# Adjusting biaxial strain in the (0001) plane to reach a chosen density in ScZn2Al3O8 (R-3m)

Target: a density of 4.554 g/cm³ for ScZn2Al3O8 (R-3m), within 0.010 g/cm³. To get there, the biaxial strain in the (0001) plane is changed and each run is calculated in SIESTA with WC. Runs can be done only at -0.8, 0, +0.8 and +1.6 %.

Starting at 0 %, the calculation gives 4.520 g/cm³. Current value too low. As stretching a crystal usually lowers its density, -0.8 % is the setting to try now. It gives 4.573 g/cm³. Search ends without a match. -0.8 % and 0 % are adjacent settings, and 4.554 g/cm³ falls between their results. Neither is within the tolerance. The nearer one is -0.8 %, with 4.573 g/cm³. Linear interpolation puts the target at about -0.51 %.